**Sifting through crystals that contain hafnium in pursuit of a given band gap**

Among 10 crystals that contain hafnium, is there one whose band gap comes to 3.654 eV, within 0.200 eV? The band gap of each candidate is worked out in turn, using revPBE in the unnamed plane-wave code.

The volume per atom of every candidate is known from earlier calculations and is listed here.

| candidate | structure | volume per atom (Å³) |
|---|---|---|
| HfGe5N8 | Pm | 13.7 |
| SrHfO3 | I4/mcm | 14.3 |
| KLaHf2S6 | P4/mmm | 25.0 |
| Sr2ZrHfO6 | I4/m | 14.4 |
| BaZrHfPbO6 | Pmmm | 15.0 |
| HfNb2Si6 | C222 | 15.4 |
| HfO2 | fluorite | 11.2 |
| HfO2 | P4_2/nmc | 11.6 |
| HfIr3 | Cu3Au type | 15.8 |
| BaHf2PbO6 | P4/mmm | 14.9 |

Among crystals that contain hafnium, a larger volume per atom has usually gone together with a smaller band gap. That pattern steers the search.

The search opens with HfIr3, and the result is 0.000 eV. The result falls short, pointing to a crystal with a smaller volume per atom. We take HfO2 (fluorite), at 11.2 Å³, and obtain 3.793 eV. That settles it: this is the crystal that meets the target of 3.654 eV.